Search among crystals of three elements for a chosen mean nearest-neighbour distance

Among 11 crystals of three elements, one is sought whose mean nearest-neighbour distance lies within 0.040 Å of 2.492 Å. Candidates are calculated one after the other, using PBEsol in the unnamed plane-wave code.

For all candidates, the mean atomic mass is known in advance. It is listed here.

| candidate | mean atomic mass (u) |
|---|---|
| GaIn2Ag9 (P2/m) | 105.8 |
| Ta5Nb3N8 (Amm2) | 81.0 |
| Ti5Ir6Mo (Pm) | 124.1 |
| TiVO4 (Pmn2_1) | 27.1 |
| SrMnF6 (R-3m) | 32.1 |
| FeNi6Cu (Cmmm) | 58.9 |
| K5Sr2Sb3 (I4/mmm) | 73.6 |
| Mg5ZnO6 (P4/mmm) | 23.6 |
| GeSnO4 (C2/m) | 42.6 |
| TiVGe2 (P4/mmm) | 61.0 |
| ZrNb3N4 (I4/mmm) | 53.2 |

Earlier data on crystals of three elements link the mean atomic mass to the mean nearest-neighbour distance. A higher mean atomic mass there mostly means a larger mean nearest-neighbour distance. This directs the search.

First candidate: ZrNb3N4, with a mean nearest-neighbour distance of 2.202 Å.

This is too low. A crystal with a higher mean atomic mass is next: K5Sr2Sb3, with 73.6 u. It gives 3.508 Å.

Linear estimate from the last two results: mean atomic mass of about 57.7 u. Nearest remaining candidate: FeNi6Cu, at 58.9 u. Result: 2.451 Å.

A linear estimate from the last two results gives a mean atomic mass of about 59.5 u. The closest remaining candidate is TiVGe2, at 61.0 u. The result is 2.516 Å.

The crystal meets the target. No further candidates are needed.